To locate the biaxial strain in the (11-20) plane giving a volume per atom of 12.524 Å³ (within 0.040 Å³) for CoNiPt (P3m1), a series of PBEsol calculations was run in VASP. The grid of settings comprised -1.5, 0, +1.5 and +3 % only.

At 0 %, the initial calculation yielded 12.293 Å³. The run so far had given a value that was too low. The next setting, +1.5 %, was taken on the side indicated because stretching a crystal usually gives it more volume. It yielded 12.547 Å³. The value was within the tolerance, and the search was complete after two runs. An interpolation of the results indicated that exactly 12.524 Å³ would be obtained at roughly +1.36 %.